Finding the biaxial strain in the (001) plane that gives Mo4Se7S (Pm) a chosen effective hole mass

For Mo4Se7S (Pm), the effective hole mass should reach 1.05 mₑ, within 0.01 mₑ. The biaxial strain in the (001) plane needed is found with rev-vdW-DF2 in VASP. Calculations are available only at -1.5, -0.75, 0, +0.75 and +1.5 %.

The first run, at 0 %, gives 0.98 mₑ.

A second run is needed to find the direction, as the value is too low. At −0.75 % it gives 1.05 mₑ. That lies close enough to the target of 1.05 mₑ, and the search stops here.